Searching films with (11-20) faces for a chosen electron affinity

The task is to find which of 17 films with (11-20) faces comes to an electron affinity of 1.2 eV, allowing 0.1 eV. The candidates are calculated with WC in SIESTA 5.4.2, one at a time. A separate method, PBE, was used to relax the crystal structures before these calculations were made.

Earlier calculations give the band gap for every candidate, as shown in the following table.

```
candidate           crystal structure    film  band gap (eV)
TiSiC2(11-20)                    P3m1   8.0 Å            0.7
SrGa2H2(11-20)                  P-3m1   4.4 Å            0.3
MgZn2HgO4(11-20)                 P3m1   5.0 Å            1.3
CaBe2CS(11-20)                   P3m1   3.4 Å            1.6
MgZnCdTe3(11-20)                 P3m1   9.1 Å            1.9
Al2In3As2P3(11-20)                R3m   4.1 Å            1.9
Sn2Pb3SeS4(11-20)                 R3m   6.4 Å            0.5
CsK3Cl4(11-20)                   R-3m   4.6 Å            5.2
Li2TaNbO6(11-20)                  R-3   5.2 Å            3.5
Mg3HgSeS3(11-20)                 P3m1  10.3 Å            2.0
LaYO3(11-20)                     P3m1   7.6 Å            3.4
La2LuYO6(11-20)                  P3m1   7.6 Å            3.2
Ba2ScTaS6(11-20)                  R-3   7.1 Å            1.4
GaAlP2(11-20)                     R3m   7.8 Å            1.3
HfSiC2(11-20)                     R3m   6.6 Å            0.8
KCaCO3F(11-20)                  P-6m2   7.7 Å            4.2
BaPbSeS(11-20)                    R3m   4.5 Å            2.5
```

For films with (11-20) faces, previous calculations suggest that a larger band gap usually goes together with a smaller value of the electron affinity. The search made use of this trend.

For the first candidate, CsK3Cl4(11-20), the calculated electron affinity is 0.5 eV.

Since the result is below the target, a crystal with a smaller band gap is chosen next. This is Li2TaNbO6(11-20), whose band gap is 3.5 eV, and it gives 3.1 eV.

The last two results give a straight line. The target lies at a band gap of about 4.7 eV. Of the candidates left, KCaCO3F(11-20) is closest (4.2 eV). It gives 1.2 eV.

This is within the tolerance of the target, so this crystal is the one that was looked for.